# Which of the crystals of space group P4/mmm has the wanted transverse speed of sound?

Among 9 crystals of space group P4/mmm, which one reaches a transverse speed of sound of 2.294 km/s within 0.090 km/s? The transverse speed of sound is calculated for a single candidate at a time, using r2SCAN in VASP.

Each candidate comes with a known mean atomic mass, as listed below.

```
candidate  mean atomic mass (u)
WS2O                       66.0
LuBi2ClO4                  86.5
In2AsP                     83.9
Cd3BN3                     55.7
ScInN2                     46.9
Sc3GaN4                    32.6
Y2PN                       55.7
BaSrHf2O6                  67.8
ZrHfN2                     74.4
```

Within crystals of space group P4/mmm, earlier results show the mean atomic masses and transverse speeds of sound mostly moving in opposite directions, with a higher mean atomic mass usually meaning a lower transverse speed of sound. This is what guides our choice.

1. For the first candidate, Y2PN, the calculation gives 4.146 km/s.
2. That is too high, so next comes a crystal with a higher mean atomic mass: In2AsP, whose mean atomic mass is 83.9 u. It gives 2.448 km/s.
3. Going by a linear estimate through the last two results, the target lies at a mean atomic mass near 86.5 u. Among the remaining crystals, LuBi2ClO4 is closest with 86.5 u, and it gives 2.253 km/s.

This crystal meets the target of 2.294 km/s within the tolerance, which ends the search after three runs.